Search over biaxial strain in the (110) plane for a prescribed minimum direct gap in Hf2SiSnO8 (I-4m2)

Calculations with r2SCAN in VASP 6.6.1 were used to find the biaxial strain in the (110) plane that brings the minimum direct gap of Hf2SiSnO8 (I-4m2) to 4.32 eV within 0.02 eV. The computed settings are restricted to -4.5, -3, -1.5 and 0 %.

The initial calculation at 0 % yields 4.18 eV. An end setting was used first and its value is too low. Only one side is left to search, and −1.5 % comes next, with 4.32 eV. This meets the target within the tolerance, so the search terminates.